**Biaxial strain in the (001) plane and the effective hole mass of Ge4TeSeS2 (Pm)**

At which biaxial strain in the (001) plane does the effective hole mass of Ge4TeSeS2 (Pm) come to 0.434 mₑ, within 0.020 mₑ? I used rSCAN calculations in GPAW to find out. I had relaxed the crystal structures with rev-vdW-DF2 before these calculations. Only the settings -1, 0, +1 and +2 % are open to calculation here.

At +2 %, the first run gives 0.793 mₑ. The first run was at an extreme setting and gave a value that was too high. Only settings on one side of it remain, so I continued with 0 %, which gives 0.517 mₑ. Drawing a straight line through the last two points puts the target at about -0.6 %. At -1 %, the closest available setting, the result is 0.428 mₑ. This is within the tolerance, so I ended the search here.